Using PET-MAD-S 1.6 in UPET, calculate the Debye temperature of 13 crystals that contain antimony one by one until one comes to 520 K within 6 K. The candidates and their volumes per atom, known from earlier runs:

| candidate | structure | volume per atom (Å³) |
|---|---|---|
| GaIn4Sb3P2 | Cm | 29.712 |
| AlGaBiSb | Pmm2 | 30.677 |
| Al3InSbP3 | Pmm2 | 23.836 |
| Na2AgSb | Cmcm | 26.141 |
| Al2In4SbP5 | Cm | 25.229 |
| AlB3Sb2P2 | Amm2 | 16.700 |
| AlInSbN | Cm | 20.099 |
| Ga5In3Sb8 | P3m1 | 31.197 |
| Rb2KAu3Sb2 | R-3m | 32.693 |
| AlIn3SbAsP2 | Ima2 | 27.177 |
| In8Sb3As2P3 | P3m1 | 29.657 |
| In6Sb3As2P | Cm | 31.052 |
| InAlSb2 | P-4m2 | 32.126 |

Past results for crystals that contain antimony: where the volume per atom is larger, the Debye temperature is mostly lower. Choosing candidates on that basis.

Run 1: InAlSb2, with a Debye temperature of 222 K.

Since the last result is too low, tried AlB3Sb2P2 (a smaller volume per atom, 16.700 Å³) and got 518 K.

This is the crystal sought (target 520 K). Search stopped after two runs.